Calculations with MACE-MPA-0 in MACE 0.3.16 are used to search 10 crystals of space group P2/m for one whose formation energy comes to -1.02 eV/atom, allowing a deviation of 0.09 eV/atom, with one candidate calculated at a time.

Previous calculations supply the mean nearest-neighbour distance of all candidates considered here, which are listed in the following table.

```
candidate	mean nearest-neighbour distance (Å)
ZnCu7	2.57
HfGe3O8	1.93
Mg8ZnCdO10	2.13
In2NiCu	2.64
Co2RhIr	2.48
NbMoAs4	2.59
Ta2W2CN	2.14
HfTiCr2N4	2.09
Al2NiCu	2.54
PdPtS2	2.34
```

For crystals of space group P2/m, earlier results indicate that a larger mean nearest-neighbour distance mostly comes with a higher formation energy. This relation is used to direct the search. The search begins with PdPtS2, whose formation energy comes out as -0.43 eV/atom. The result lies above the target, so the next candidate should have a smaller mean nearest-neighbour distance. This is Ta2W2CN, whose mean nearest-neighbour distance is 2.14 Å, and it yields -0.45 eV/atom. With the value too high, the next choice is HfGe3O8, which has a smaller mean nearest-neighbour distance of 1.93 Å and gives -2.22 eV/atom. A straight line through the last two results puts the target at a mean nearest-neighbour distance of about 2.07 Å. Among the remaining candidates, HfTiCr2N4 comes nearest, with 2.09 Å, and it gives -1.07 eV/atom. This crystal thus meets the target of -1.02 eV/atom, which concludes the search.